# The band gap of LiF (rock salt) as a function of strain along [001] under uniaxial stress

The task is to find the strain along [001] under uniaxial stress at which LiF (rock salt) has a band gap of 8.687 eV, to within 0.004 eV. Calculations with PBE, run in CP2K 2026.2, are used for this. The setting can take only the values 0, +0.5, +1 and +1.5 %, and each run uses one of these.

The first run, at +1 %, gives 8.630 eV. The value is too low. To learn which way it moves, a second run is made at +0.5 %, and the result is 8.660 eV. A straight line through the last two points puts the target near +0.05 %. We run at 0 %, the nearest available setting, and obtain 8.689 eV. The result lies within the tolerance of the target value, and the search stops after three runs.

For reference, the runs described so far are listed below in chronological order.

| strain (%) | band gap (eV) |
|---|---|
| 1 | 8.630 |
| 0.5 | 8.660 |
| 0 | 8.689 |